Target: a volume per atom of 17.2 Å³, within 0.9 Å³. Candidates: 12 crystals of three elements. Each is calculated in turn with r2SCAN in VASP. Candidates with their known mean atomic mass:

```
candidate,structure,mean atomic mass (u)
ZrNiGe2,P4/nmm,73.8
Si3Pb5C2,Cm,114.4
Cd2SbBr,R-3m,106.6
TaCoSi,half-Heusler,89.3
ScAlN2,P4/mmm,25.0
Tl2SnI6,Fm-3m,143.2
SnTe2O6,Pa-3,52.2
GaPO4,Pnma,27.4
Zr2CN,Pmmn,52.1
ZnCdTe2,Cm,108.2
Be3CdSe4,P-43m,56.9
Sr3Nb2O8,R-3m,44.4
```

Among crystals of three elements, a higher mean atomic mass has mostly gone with a larger volume per atom in earlier results. The choice follows this trend. First: Be3CdSe4. Result: 19.9 Å³. Above the target. Sr3Nb2O8 has a lower mean atomic mass, 44.4 u, and gives 15.7 Å³. The last two results, joined by a straight line, reach the target at a mean atomic mass of about 48.9 u. Of those left, Zr2CN (52.1 u) is closest. It gives 12.6 Å³. The result of Zr2CN is further from the target, not closer. So more than the mean atomic mass is at work. The search goes on. Since the value is too low, SnTe2O6 is tried next for its higher mean atomic mass of 52.2 u. It gives 17.1 Å³. That matches 17.2 Å³ within the tolerance. The search stops after four runs.